Among 13 crystals of space group P1, the search looks for one whose refractive index comes to 2.94, give or take 0.06, calculating candidates one by one with PBEsol in the unnamed plane-wave code.

The table below gathers the minimum direct gap of each candidate, taken from earlier calculations.

| candidate | minimum direct gap (eV) |
|---|---|
| Li2H6SeSO10 | 4.1 |
| Na2H6SeSO10 | 4.0 |
| Si2GeN4 | 3.7 |
| Si3GeO8 | 5.0 |
| Ge3Se4O2 | 1.5 |
| Si2GeSnO8 | 3.2 |
| Al2Ga4As3P3 | 1.3 |
| ScAlCu2SeS3 | 1.6 |
| ZrHf2Si3N8 | 2.6 |
| ScGaSiGeO7 | 3.9 |
| Li2ZnGeTe2Se2 | 1.5 |
| Mg4Si2GeSnN8 | 2.9 |
| ZnBe2Cd3Te6 | 1.4 |

Past results for crystals of space group P1 suggest that a larger minimum direct gap mostly comes with a lower refractive index. The search leans on that tendency when picking candidates.

1. To start with, Li2H6SeSO10 is calculated and gives 1.58.
2. Being too low, the result points towards a smaller minimum direct gap, so ZnBe2Cd3Te6 is tried next. Its minimum direct gap is 1.4 eV, and it yields 2.92.

With that, the target of 2.94 is met within the tolerance, and the search has found its crystal after two runs.